**Finding a target transverse speed of sound among crystals of space group Pmm2**

Among 14 crystals of space group Pmm2, I searched for the one whose transverse speed of sound is 3.315 km/s, with a tolerance of 0.070 km/s. I calculated the transverse speed of sound for each candidate in turn using PET-OMat-S in UPET 0.3.1. The table below lists the mean atomic mass of each candidate, which was already known.

```
candidate,mean atomic mass (u)
Ga4SbAs3,78
Mn2FeNi4Pt,74
Al5GaAs5P,51
Ge5Pb3,123
Fe3CoAg4Pt4,120
TiTaV2Si4,55
Hf3Ta5N8,97
W3Mo5N8,71
FeCoPt2,126
HfCrN2,65
Al4SbAsP2,46
Ru5Mo3,99
AlGaIn2Sb3As,96
PtIrSi2,111
```

Earlier results for crystals of space group Pmm2 show that those with a higher mean atomic mass mostly have a lower transverse speed of sound. I used this to guide my choice. I began the search with AlGaIn2Sb3As and obtained 2.164 km/s. The value was too low. I therefore picked TiTaV2Si4, with a lower mean atomic mass of 55 u, and got 2.622 km/s. Since the result was below the target, I moved to a lower mean atomic mass and tried Al4SbAsP2 (46 u), which gave 3.460 km/s. A straight line through the last two results puts the target at a mean atomic mass of about 48 u. Of the candidates left, Al5GaAs5P (51 u) comes nearest, and it gave 3.337 km/s. This crystal is the one I was looking for, so the search ended there.